Choosing the strain along [100] under uniaxial stress for a target mean nearest-neighbour distance in Si8Ge7C (Amm2)

Our goal here: a mean nearest-neighbour distance of 2.2806 Å for Si8Ge7C (Amm2), within 0.0006 Å, by choosing the right strain along [100] under uniaxial stress. All runs are done with PBEsol in GPAW. Calculations are limited to this set: -2, -1, 0, +1 and +2 %.

Starting at 0 %, we obtain 2.2743 Å.

We know that stretching a crystal usually moves its atoms apart. With the current value too low, that points towards +2 %, and the run there gives 2.2802 Å. That is close enough to 2.2806 Å, and the search ends after two runs.